For Ga2In3P5 (I-4m2), we vary the share of Ga replaced by Al and calculate the volume per atom with GFN1-xTB in tblite 0.8.0 until it meets 24.396 Å³, within 0.006 Å³. Only the settings 0, 25, 50, 75 and 100 % are available for runs.

The search begins at 50 %, with a result of 24.434 Å³. The value lies above the target. A single run gives no direction, so we try 100 % next and obtain 24.378 Å³. A straight line through the two latest results meets the target near 84 %, so the next run uses 75 % and returns 24.392 Å³. The target of 24.396 Å³ is met within the tolerance, so no further run is needed.